This section seeks the pressure at which ZnSnB4 (Pmmm) attains a mean nearest-neighbour distance of 2.022 Å, to within 0.003 Å, using PBEsol as implemented in VASP 6.6.1. Calculations are available only at 0, 4, 8 and 16 GPa, so the answer can be given only in terms of these settings.

The first setting tried is 0 GPa, which gives 2.039 Å. It is established that pressure usually brings the atoms closer together. As the value found up to this point is too high, the search continued at 4 GPa, where the calculation gave 2.021 Å. This falls within the tolerance around the target of 2.022 Å, so the search closes after two runs.